We want the biaxial strain in the (0001) plane at which InAlN2 (P3m1) has a minimum direct gap of 0.909 eV, within 0.005 eV. The calculations for this are done with PBE in GPAW 26.7.0. One practical point before we go on: calculations can be done only at -1.6, -0.8, 0, +0.8 and +1.6 %.

We start at -0.8 % and get 0.862 eV. The result is too low, but a single run does not show which way to move. A second run at 0 % gives 0.890 eV. The linear estimate from the last two runs is about +0.54 %. The closest setting we can use is +0.8 %, which gives 0.910 eV. That is close enough to the target of 0.909 eV, so the search stops here after three runs.

The table below lists every run described above, in the order in which it was made.

```
strain (%)  minimum direct gap (eV)
-0.8                          0.862
0                             0.890
0.8                           0.910
```